The task was to identify which of 13 crystals that contain copper has a minimum optical phonon frequency of 116 cm⁻¹ within 4 cm⁻¹. The minimum optical phonon frequency was computed successively for individual candidates with PET-OMAD-S in UPET.

The following table gives the bulk modulus of the candidates, taken from earlier calculations.

| candidate | structure | bulk modulus (GPa) |
|---|---|---|
| Cd3Cu3P4 | P-43m | 85.34 |
| Al4CuIr | I422 | 125.07 |
| Cu2AuSn | Cmcm | 107.05 |
| Cs2CuAsBr6 | P4/mmm | 29.25 |
| CuAu2Sn3 | R-3c | 85.44 |
| HfZnCu2S4 | I-4 | 82.72 |
| Cu3SbTe4 | I-42m | 54.90 |
| InCuTe2 | I-42d | 48.48 |
| CuAgAs2S2 | Pmn2_1 | 65.08 |
| Al2NiCu | P4/mmm | 136.82 |
| Cu5PdSn6 | P-3m1 | 88.40 |
| AlCuAg | P3m1 | 110.61 |
| Cu2HgPbSeS3 | Cm | 62.72 |

For crystals that contain copper, earlier results indicate that the minimum optical phonon frequency is mostly higher where the bulk modulus is higher. The search made use of this relation. The first candidate, Al2NiCu, gives a minimum optical phonon frequency of 151 cm⁻¹. To lower the result, we selected a crystal with a lower bulk modulus: Cu2AuSn, at 107.05 GPa. Its calculation yields 56 cm⁻¹. Fitting a straight line to the last two points, the target corresponds to a bulk modulus near 125.85 GPa. Al4CuIr, at 125.07 GPa, is the nearest candidate left and yields 115 cm⁻¹. As this value matches the target within the tolerance, the search ends with this crystal, after three runs in total.